For Ru (hcp), the goal is a c-axis Drude plasma energy of 9.54 eV, with a tolerance of 0.02 eV. The setting to vary is the biaxial strain in the (0001) plane, and each run is a PBEsol calculation in the unnamed plane-wave code. The available runs cover -3, -2, -1 and 0 % and nothing in between.

We start at -3 % and obtain 9.95 eV. The search began at one boundary of the settings, where the value proved too high. Moving to the only side left, it tries -2 % and finds 9.86 eV.

The value moved toward the target without reaching it. Going further on, to -1 %, gives 9.71 eV. The last two results, joined by a straight line, suggest about +0.1 %. At 0 %, the nearest setting on offer, the value is 9.54 eV. This result falls inside the tolerance, and the search stops here.